The question is which strain along [1-100] under uniaxial stress brings the density of ZnCdSi2O6 (R3) to 5.56 g/cm³, within 0.01 g/cm³. Calculations with PET-OMAD-S in UPET 0.3.1 answer it. The available settings are -3, -1.5, 0, +1.5 and +3 %. No others can be run.

First setting: 0 %. Result: 5.60 g/cm³.

The value so far is too high. It is known that stretching a crystal usually lowers its density. This points to +1.5 %. The run there gave 5.56 g/cm³.

The value falls inside the tolerance. The search took two runs in all.